**Finding the pressure at which ZnO (zinc blende) reaches a target elastic constant C12**

At which pressure does the elastic constant C12 of ZnO (zinc blende) come to 144.0 GPa, within 1.0 GPa? This was determined from PET-OMAD-S calculations in UPET 0.3.1. Within this study, runs can be made at 0, 1.5, 3 and 6 GPa and at no other setting.

The first run, at 0 GPa, gives 129.8 GPa. 3 GPa was tried next, because the first run, made at the end of the range of settings, gave a value that was too low and left candidates on one side only. It gave 144.1 GPa. No further settings were tried, as this value falls within the tolerance. The search thus required two runs.